We search 9 crystals of space group Pmc2_1 that contain oxygen for a volume per atom of 18.965 Å³, allowing a tolerance of 0.400 Å³. Each candidate is treated individually with SevenNet at the SevenNet-0 level.

The candidates and their known mean atomic mass are listed as follows.

<table>
<tr><th>candidate</th><th>mean atomic mass (u)</th></tr>
<tr><td>WGeO5</td><td>48.07</td></tr>
<tr><td>MgZnSn2O6</td><td>42.31</td></tr>
<tr><td>Mg3FeSi2O8</td><td>22.35</td></tr>
<tr><td>MgCdSn2O6</td><td>47.01</td></tr>
<tr><td>LiHO</td><td>7.98</td></tr>
<tr><td>ZrHfO4</td><td>55.62</td></tr>
<tr><td>ZnCdO2</td><td>52.45</td></tr>
<tr><td>MnFeH2O4</td><td>22.10</td></tr>
<tr><td>MgZnO2</td><td>30.42</td></tr>
</table>

For crystals of space group Pmc2_1 that contain oxygen, prior data suggest that the mean atomic mass and the volume per atom rise together: a higher mean atomic mass mostly coincides with a larger volume per atom. This relation is used to guide the search.

1. The initial candidate, Mg3FeSi2O8, returns a volume per atom of 10.894 Å³.
2. The value lies below the target. The next candidate, ZnCdO2, has a higher mean atomic mass of 52.45 u and gives 14.557 Å³.
3. This result is too low, so a crystal with a higher mean atomic mass is chosen next: ZrHfO4, with a mean atomic mass of 55.62 u. It gives 21.525 Å³.

The search ends without a crystal meeting the target of 18.965 Å³. Given the computed values and the selection rule, a suitable crystal should have a mean atomic mass in the range 52.45 u to 55.62 u, yet no untried candidate lies in that range. The nearest value, 21.525 Å³, was obtained for ZrHfO4.